At which biaxial strain in the (001) plane does the density of ZnSe (zinc blende) reach 5.028 g/cm³, within 0.005 g/cm³? Calculations with PET-OMat-S in UPET answer this. Calculations are available only at the following settings: -1, -0.5, 0, +0.5 and +1 %.

The first run, at 0 %, gives 5.071 g/cm³. The value so far is too high. Since stretching a crystal usually lowers its density, the next run moves to +1 %, which gives 5.028 g/cm³. With this value inside the tolerance, no further runs are needed.